The net spin moment per atom across crystals of space group P4/mmm and the search for a target value

Goal: a net spin moment per atom of 0.4 μB, within 0.1 μB, among 9 crystals of space group P4/mmm. Method: r2SCAN+rVV10 in the unnamed code, applied to one candidate after another. The density of states near the Fermi level of every candidate is known from earlier calculations. Here they are.

```
candidate  DOS within 0.2 eV of the Fermi level (states/eV per atom)
Al2CoAg                                                         0.23
Sr2TiFeO6                                                       0.09
TiFePb2O6                                                       0.09
SrLuFe2O5                                                       0.24
SrLaFe2O5                                                       0.24
SrYFe2O5                                                        0.24
MnAl                                                            0.51
NiPt                                                            0.99
TaCrC2                                                          0.22
```

Among crystals of space group P4/mmm, a higher density of states near the Fermi level mostly goes with a larger net spin moment per atom. Earlier results show this. It guides which candidate to try next. The search begins with SrLuFe2O5, which gives 0.9 μB. We are above the target. We pick a crystal with a lower density of states near the Fermi level. That is Sr2TiFeO6, with 0.09 states/eV per atom, and it gives 0.4 μB. This is the crystal we wanted. No further candidates are needed.